We want to find which of 8 crystals that contain molybdenum has a Debye temperature of 699.4 K, within 20.0 K. We calculate the Debye temperature for one candidate at a time with MACE-MPA-0 in MACE.

The table below lists the volume per atom for each candidate, taken from earlier calculations.

```
candidate  structure  volume per atom (Å³)
ZrCrMoN3        P3m1                 10.36
CoNiMo6B6       C2/m                 10.28
MnMoN2         P-6m2                  9.22
MoTe3O12       Im-3m                 13.95
ZrNbMo2      Heusler                 17.90
Cd2MoC2         Imm2                 18.66
IrMoO5          Amm2                 13.62
Cd2MoSiO6      Fm-3m                 11.15
```

The choice follows a trend from earlier results. In crystals that contain molybdenum, the Debye temperature is mostly lower when the volume per atom is larger.

For the first candidate, ZrCrMoN3, we obtain 479.9 K.

Because the result is too low, we move to a smaller volume per atom and choose MnMoN2 (9.22 Å³). Its result is 721.1 K.

The last two results suggest, by a straight line, a volume per atom of about 9.32 Å³ for the target. Among the candidates left, CoNiMo6B6 (10.28 Å³) is nearest, and its result is 686.2 K.

The search stops here, after three runs, because this crystal meets the target closely enough.